Here the search is over 10 crystals that contain zinc for a minimum direct gap of 2.799 eV, allowing 0.100 eV. The calculations are done one at a time with HSE06 in VASP 6.6.1. Before these calculations, the structures had been relaxed with a different method, PBE. Here is the mean atomic mass of every candidate, which is already available.

```
candidate          mean atomic mass (u)
CdZnS2 (P-4m2)                    60.48
Zn2Cd2TeS3 (P3m1)                 72.42
Zn4CdS5 (I-4m2)                   53.42
InGaZnO4 (R3m)                    44.85
MgZn7O8 (Pm)                      38.12
Li2ZnO2 (P2_1/c)                  22.25
MgZn3F8 (Immm)                    31.04
ZnCd2Te2Se (P3m1)                104.06
Mg3ZnO4 (Pm-3m)                   25.29
MgZnO2 (R3m)                      30.42
```

Earlier results for crystals that contain zinc suggest that a higher mean atomic mass usually goes with a smaller minimum direct gap, and we use that to guide the choice.

The first candidate is ZnCd2Te2Se, with a minimum direct gap of 1.250 eV. That falls short, so the next candidate is Zn2Cd2TeS3, with a lower mean atomic mass of 72.42 u. Its result is 0.362 eV. With Zn2Cd2TeS3 the value went the wrong way, contrary to the expected trend. The mean atomic mass clearly does not determine everything. Since the result is too low, I moved to a crystal with a lower mean atomic mass, namely MgZn3F8 (31.04 u), which gives 6.664 eV. From a straight line through the two most recent results, the target should sit at a mean atomic mass of about 56.42 u. The best match left is Zn4CdS5 at 53.42 u, giving 2.871 eV. This crystal matches the target within tolerance, which ends the search.